The task is to find the biaxial strain in the (0001) plane for which the density of AlInS3 (R3c) equals 4.051 g/cm³, allowing 0.008 g/cm³. Runs are done with WC in GPAW. The available settings are -1, 0, +1 and +2 %. No runs are possible between or beyond them.

The first calculation, at 0 %, comes out at 4.098 g/cm³. +2 % next, because the value is too high and stretching a crystal usually lowers its density. Result: 3.999 g/cm³. The last two runs, joined by a straight line, meet the target at roughly +0.9 %. Using +1 %, the nearest available, gives 4.048 g/cm³. Inside the tolerance, so search finished. Total: three runs.

Summary of the runs above, earliest first.

```json
[
  {"strain (%)": 0, "density (g/cm³)": 4.098},
  {"strain (%)": 2, "density (g/cm³)": 3.999},
  {"strain (%)": 1, "density (g/cm³)": 4.048}
]
```